For a set of 12 crystals that contain magnesium, the task is to find one with a maximum zone-centre phonon frequency without LO shift of 309.61 cm⁻¹, within 10.00 cm⁻¹. Candidates are calculated one by one with PET-OMat-S in UPET 0.3.1. Earlier calculations provide the volume per atom of each candidate, as listed below.

| candidate | structure | volume per atom (Å³) |
|---|---|---|
| Y2MgP2Br2 | R3m | 29.102 |
| MgNiO2 | R-3m | 9.493 |
| CaMg2N2 | P-3m1 | 13.421 |
| Mg2ScTaS6 | Fm-3m | 22.917 |
| MgHgTe2 | I-42d | 35.628 |
| Mg2NCl | R-3m | 14.322 |
| MgMnSb2 | P4/nmm | 22.093 |
| MgHg2N2 | I4/mcm | 17.694 |
| Mg3Zn2Se2S3 | Cm | 23.324 |
| Mg4P2Se | P4/mmm | 21.798 |
| Mg4N | Pm-3m | 17.159 |
| MgPbS2 | P3m1 | 28.890 |

Earlier results for crystals that contain magnesium show that those with a larger volume per atom mostly have a lower maximum zone-centre phonon frequency without LO shift. This was used to guide the choice of the next candidate. The first calculation, for Mg4N, gives 392.15 cm⁻¹. The value lies above the target. The next candidate, MgMnSb2, has a larger volume per atom of 22.093 Å³ and gives 199.32 cm⁻¹. A linear estimate from the last two results points to a volume per atom of about 19.271 Å³. The closest remaining candidate is MgHg2N2, with 17.694 Å³, which gives 623.86 cm⁻¹. From a straight line through the last two results, the target should lie at a volume per atom of about 20.950 Å³. Mg4P2Se, at 21.798 Å³, is the nearest of those left and gives 314.94 cm⁻¹. This crystal meets the target within the tolerance, which ended the search after four runs.